The task is to find out at which thickness of a film with (110) faces the electron affinity of ThSiO4 (I4_1/amd) equals 2.253 eV, within 0.020 eV, using calculations with HSE06 in VASP 6.6.1. The crystal structures themselves come from an earlier relaxation with r2SCAN, a separate method. We can only run the calculations at the following settings: 5, 7.6, 10.1 and 12.6 Å. Values in between are not available.

We start at 12.6 Å and get 2.220 eV. Here is what we know so far: the first run used the end of the range, and its value is too low. The remaining settings all lie on one side of it. Trying 7.6 Å next, we get 2.376 eV. The target is somewhere between the results at 7.6 Å and 12.6 Å. A run at 10.1 Å, between them, gives 2.266 eV. This falls within the tolerance, so the search is finished.